This section describes a search for the pressure at which the calculated lattice parameter b of TaNbN2 (C2/m) equals 3.0656 Å within 0.0002 Å. All runs used MACE-MPA-0 as implemented in MACE 0.3.16. Runs are available at 0, 1.5, 3 and 6 GPa and at no other settings.

At 0 GPa, the calculated value is 3.0651 Å. Since the first run was made at an extreme setting and the value obtained was too low, the remaining settings all lie on one side. Of these, 1.5 GPa is the next, and it gives 3.0656 Å. As this falls within the tolerance, the search stops, having taken two runs in total.